Our question concerns BiF3 (Pnma): for which biaxial strain in the (001) plane is its density equal to 8.25 g/cm³, within a tolerance of 0.01 g/cm³? We answer it by calculation, using UPET with PET-OMAD-S+D3(BJ). Only the settings -1, 0, +1 and +2 % are available for the calculations.

To begin with, we try 0 %, and the result is 8.44 g/cm³.

The current value is too high. From physics we expect the following: stretching a crystal usually lowers its density. Following this, we continue with +2 % and obtain 8.25 g/cm³.

With this result the target is met within the tolerance. In total the search required two runs.